Search over strain along [1-100] under uniaxial stress for a chosen minimum direct gap of Al2O3 (R-3c)

For Al2O3 (R-3c), the strain along [1-100] under uniaxial stress is varied until the minimum direct gap reaches 7.186 eV within 0.010 eV. Each run is an r2SCAN calculation in VASP 6.6.1. Results are available for -1.6, -0.8, 0, +0.8 and +1.6 %, and nowhere in between.

Starting at +0.8 % gives a value of 7.090 eV.

One run cannot show the direction, and this one came out too low. The next run, at +1.6 %, gives 6.994 eV.

Drawing a straight line through the last two results puts the target near 0.00 %. The closest setting on offer, 0 %, gives 7.183 eV.

This is within the tolerance, so the search ends here.